At what pressure does the lattice parameter c of Co3IrSi3Ge (R3) come to 7.9262 Å, within 0.0050 Å? To find out, calculations were run with SevenNet-l3i5 in SevenNet. Calculations are available only at the settings 0, 2.5, 5, 7.5 and 10 GPa.

The first run, at 0 GPa, gives 8.0334 Å. The value so far is too high. Since pressure usually shortens the lattice parameters, the next run used 2.5 GPa, which gave 8.0071 Å. A linear estimate from the last two results places the target near 10.2 GPa. The closest setting that can be used is 10 GPa, and it yields 7.9282 Å. That result is within the tolerance, and the search is complete after three runs.